At which biaxial strain in the (001) plane does the density of WMoO6 (Pm) reach 6.112 g/cm³, within 0.006 g/cm³? We answer this with rVV10 calculations in the unnamed plane-wave code. Runs can be performed at -3, -1.5, 0, +1.5 and +3 %, but not at any intermediate setting.

A first run at 0 % gives 6.063 g/cm³. Because stretching a crystal usually lowers its density, a value that is too low points toward -1.5 %. That run gives 6.099 g/cm³.

The trend is right but the step was too short, so we run at -3 % and get 6.114 g/cm³. The result falls within the tolerance, and no further runs are needed.